Runs with HSE06 in VASP were used to locate the pressure at which the minimum direct gap of InP (zinc blende) equals 2.0 eV to within 0.1 eV. These runs start from structures that had already been relaxed with PBEsol. We can run the calculations at 0, 2, 4 and 8 GPa and at no other setting.

A first calculation at 0 GPa returns 1.5 eV. The opening run was at the limit of the settings and gave too low a value. All other settings are therefore on the same side, and 2 GPa came next. It returned 1.7 eV. The straight line through the two most recent points crosses the target at about 5.0 GPa. Running at 4 GPa, the nearest option, gives 1.8 eV. From the last two runs, a linear estimate lands at about 8.0 GPa. At 8 GPa, the closest setting available, the result is 2.1 eV. That meets the target within the tolerance, and the search ends there.